To find which of 10 crystals of space group Cm has a density within 0.100 g/cm³ of 4.514 g/cm³, I calculated the candidates in turn with PBEsol, using Quantum ESPRESSO. The mean atomic mass is already known for every candidate, and I list it below.

```
candidate   mean atomic mass (u)
Cd2MoSiO7                     42
Al3GaP4                       34
CdZnS2                        60
B6PN5                         14
Sc4AlGaN6                     30
Zn5CdSe2S4                    60
GaBAs2                        58
Zn2PbTe2Se                   112
Al3InN4                       31
MgZnPb3Te5                   135
```

I chose with one rule in mind: for crystals of space group Cm, earlier results show the mean atomic mass and the density mostly rise together, so a higher mean atomic mass points to a higher density.

The first candidate was Zn2PbTe2Se. Its density is 6.245 g/cm³. The result exceeded the target, and a candidate with a lower mean atomic mass was chosen, CdZnS2 at 60 u. This gave 4.608 g/cm³. That makes this the crystal I was after, matching 4.514 g/cm³ closely enough.